Which of 12 films that contain oxygen has an electron affinity of 3.229 eV, within 0.200 eV? To find out, the electron affinity is calculated with LDA in VASP for one candidate at a time. These calculations start from structures relaxed with r2SCAN, not with the method used for the properties themselves.

Earlier calculations provide the band gap of every candidate. These values are collected in the following table.

```
candidate      crystal structure    film  band gap (eV)
MgV2O6(010)                 C2/m   6.9 Å          2.635
YOF(100)                  P4/nmm   5.7 Å          3.364
SnSiO4(110)               C222_1  15.4 Å          2.564
CsReO4(001)             I4_1/amd  14.7 Å          4.117
BSbO4(110)              I4_1/amd   4.4 Å          1.510
CaSO4(100)                  Cmcm   7.0 Å          5.636
CO2(100)                P4_12_12   6.0 Å          4.668
SiO2(100)               I4_1/amd   3.5 Å          5.016
ZrTiO4(100)                 Pmma   9.7 Å          2.132
LaCO(010)                   C2/m   7.9 Å          2.713
GaCuO2(11-20)               R-3m   8.9 Å          0.765
ThSiO4(110)             I4_1/amd   5.0 Å          3.732
```

To guide the choice, we rely on earlier results for films that contain oxygen: in these, a larger band gap is mostly found together with a smaller electron affinity.

The search opens with SnSiO4(110), which gives 6.019 eV. To bring the value down, the next candidate is SiO2(100), with a larger band gap, namely 5.016 eV. Its result is 3.340 eV. This is close enough to the target of 3.229 eV, so this is the crystal we set out to find.